The aim is to identify, among 12 crystals of space group Pm-3m, a crystal whose elastic constant C11 is 115.53 GPa within 20.00 GPa. Calculations with PET-OMAD-S in UPET 0.3.1 are performed on one candidate at a time.

The mean nearest-neighbour distances of the candidates are known from previous calculations and are given below.

| candidate | mean nearest-neighbour distance (Å) |
|---|---|
| ScRh3B | 2.2025 |
| TiNb3N4 | 2.1738 |
| Sr3SbN | 2.7779 |
| HfTa3C4 | 2.2375 |
| YIn3N4 | 2.3583 |
| YAl3N4 | 2.1747 |
| YGa3N4 | 2.2271 |
| HfTi3CN3 | 2.1570 |
| Ti3PbB | 2.3354 |
| Ti3InN | 2.2464 |
| Ca3SiS | 2.8049 |
| Sc3TlB | 2.5053 |

The choice of candidates rests on earlier findings for crystals of space group Pm-3m, according to which their mean nearest-neighbour distances and elastic constants C11 mostly vary in opposite directions. The first calculation concerns YIn3N4 and yields an elastic constant C11 of 277.89 GPa. The value lies above the target. The next candidate is therefore Sr3SbN, with a larger mean nearest-neighbour distance of 2.7779 Å, and its calculation yields 114.35 GPa. The value lies within the tolerance of the target, and the crystal sought has been identified after two runs.